Target: a volume per atom of 32.637 Å³ for PbTe (rock salt), tolerance 0.070 Å³. Variable: pressure. Calculations: PET-OMAD-S in UPET 0.3.1. Only the settings 0, 0.5, 1 and 2 GPa can be run.

A first calculation at 0 GPa returns 33.393 Å³. Pressure lowers the volume per atom. With the value too high, this points to 0.5 GPa as the next setting. Result: 33.011 Å³. By a linear estimate, the target lies at about 0.99 GPa. Running at the nearest available setting, 1 GPa, gives 32.679 Å³. The result meets the target of 32.637 Å³ within tolerance. The search ends after three runs.